Here the search runs over 13 crystals that contain silicon: the aim is a formation energy of -3.0710 eV/atom, within 0.1000 eV/atom, and each candidate is calculated on its own with r2SCAN in VASP.

Previous calculations supply the mean nearest-neighbour distance of all the candidates, gathered in the table below.

```
candidate            mean nearest-neighbour distance (Å)
Si3Ge2PbC2 (Pm)                                   2.0493
SiGe (Iba2)                                       2.3676
CoNiSi2 (P2_1)                                    2.3124
Al2InSi3C3N3 (P31m)                               1.8632
Pt4Si3Ge (Pm)                                     2.4267
SiO2 (P4_12_12)                                   1.6123
ZrTaV2Si8 (C222)                                  2.5260
SiGe3 (R3m)                                       2.4170
SiGePb2 (C2/m)                                    2.5533
SiGe3 (Cmcm)                                      2.4017
Li2SiO3 (Cmc2_1)                                  1.7170
SiGe3 (P-4m2)                                     2.4221
MgSiN2 (I-42d)                                    1.8348
```

Among crystals that contain silicon, a larger mean nearest-neighbour distance has usually gone hand in hand with a higher formation energy. That pattern steers the search.

For SiGe3 (P-4m2), the first crystal calculated, the formation energy is 0.0104 eV/atom.

That is too high, so the next candidate should have a smaller mean nearest-neighbour distance: SiO2, with 1.6123 Å. It gives -3.0509 eV/atom.

This is the crystal being sought, so the search ends here.